Question: which of 10 crystals of space group Pm reaches a maximum zone-centre phonon frequency without LO shift of 1013 cm⁻¹, within 20 cm⁻¹? Candidates are taken one by one and calculated with PET-MAD-S 1.6 in UPET.

Below, the candidates are listed with their known mean atomic masses.

| candidate | mean atomic mass (u) |
|---|---|
| BeCd2HgTe4 | 118.10 |
| Y4AlGaIn4N10 | 52.58 |
| ZrVSiGe | 60.72 |
| Al2GaIn5Sb2N6 | 64.08 |
| Pt4Si3Ge | 117.15 |
| Pd2Te2SeS | 96.51 |
| Hf3Ge3N8 | 61.82 |
| Si5PbN8 | 32.83 |
| Al2Ga2PN3 | 33.30 |
| Si3Ge4Pb | 72.75 |

Earlier results for crystals of space group Pm show that those with a higher mean atomic mass mostly have a lower maximum zone-centre phonon frequency without LO shift. This guides the choice of the next candidate. The first candidate is Pd2Te2SeS, with a maximum zone-centre phonon frequency without LO shift of 246 cm⁻¹. The result is too low. We move to a crystal with a lower mean atomic mass, Si5PbN8 (32.83 u), which gives 1021 cm⁻¹. Since this lies within the tolerance, the search ends with this crystal.